### Setting the strain normal to the plane of Sc2Ge2Se2S3 (P3m1) through the choice of biaxial strain in the (0001) plane

At which biaxial strain in the (0001) plane does the strain normal to the plane of Sc2Ge2Se2S3 (P3m1) come to 0.348 %, within 0.070 %? This is determined with rVV10 in VASP 6.6.1. Computations were restricted to -1, -0.5, +0.5 and +1 %.

At -1 %, the first run yields 0.729 %. +0.5 % is chosen next because the value is too high and a crystal that is stretched in a plane usually gets thinner across it. It gives -0.346 %. A straight line through the last two runs reaches the target at about -0.47 %. The nearest available setting, -0.5 %, gives 0.363 %. This lies within tolerance, so the search stops after three runs.